Search among 10 crystals that contain nitrogen for an effective hole mass of 0.360 mₑ, tolerance 0.020 mₑ. Method: revPBE in GPAW, one candidate per run.

Earlier runs already give the band gap for all candidates. See the table.

```
candidate	structure	band gap (eV)
YAl2GaN4	P3m1	2.04
ScAl2GaN4	P3m1	2.92
ScInN2	R-3m	1.90
YSc2InN4	P4mm	0.51
ScAlGaN3	I4mm	0.92
YAlGaN3	Imm2	1.29
Al2GaB3P3N3	P31m	0.94
AlGaInN3	Imm2	1.12
B2PN	P3m1	0.57
InBN2	P3m1	0.77
```

Earlier results on crystals that contain nitrogen are used here. In that group, the effective hole mass is mostly larger where the band gap is larger.

1. Run 1 is ScAlGaN3. The effective hole mass comes out at 0.333 mₑ.
2. Too low, so we look for a larger band gap. AlGaInN3 has 1.12 eV. It gives 0.559 mₑ.
3. Linear estimate from the last two results: band gap near 0.94 eV. Closest remaining candidate: Al2GaB3P3N3, at 0.94 eV. Result: 0.408 mₑ.

Search closed. Based on the results so far and the search rule, the target crystal should have a band gap between 0.92 eV and 0.94 eV. No untried candidate falls in that range. The closest result was that of ScAlGaN3, at 0.333 mₑ.